This search concerns 11 crystals of space group P1, of which one with a formation energy within 0.070 eV/atom of −1.071 eV/atom is to be found. Each candidate is evaluated separately in VASP 6.6.1 with PBEsol.

Values of mean nearest-neighbour distance from earlier calculations are given for all candidates in the following table.

```json
[
  {"candidate": "Al3InB2N6", "mean nearest-neighbour distance (Å)": 1.712},
  {"candidate": "Pd3Pt5Se8", "mean nearest-neighbour distance (Å)": 2.429},
  {"candidate": "Zn4Si2GeSnN8", "mean nearest-neighbour distance (Å)": 1.854},
  {"candidate": "Ta3NbV2N3", "mean nearest-neighbour distance (Å)": 2.062},
  {"candidate": "ZnCuAgSnSe4", "mean nearest-neighbour distance (Å)": 2.450},
  {"candidate": "Nb4AsP3O16", "mean nearest-neighbour distance (Å)": 1.762},
  {"candidate": "Mg4SiGe2SnO12", "mean nearest-neighbour distance (Å)": 1.810},
  {"candidate": "La9Pd4Pt2", "mean nearest-neighbour distance (Å)": 2.957},
  {"candidate": "Zn2Ag4Si2S5O3", "mean nearest-neighbour distance (Å)": 2.012},
  {"candidate": "ZrSi2GeO8", "mean nearest-neighbour distance (Å)": 1.677},
  {"candidate": "Zn2Cd3TeSeS3", "mean nearest-neighbour distance (Å)": 2.448}
]
```

For crystals of space group P1, earlier results indicate that the formation energy is mostly higher where the mean nearest-neighbour distance is larger. The candidates are chosen on this basis.

The search begins with Zn2Ag4Si2S5O3, giving −0.859 eV/atom. To bring the value down, the search moved to a smaller mean nearest-neighbour distance: Zn4Si2GeSnN8, with 1.854 Å, gave −0.542 eV/atom. Against the expected trend, Zn4Si2GeSnN8 moved the value further from the target. Factors other than the mean nearest-neighbour distance therefore play a part, and the search goes on. As the last result is too high, Al3InB2N6, with a smaller mean nearest-neighbour distance (1.712 Å), was calculated next and gave −1.037 eV/atom. This crystal reproduces −1.071 eV/atom within the tolerance and is therefore the one that was looked for.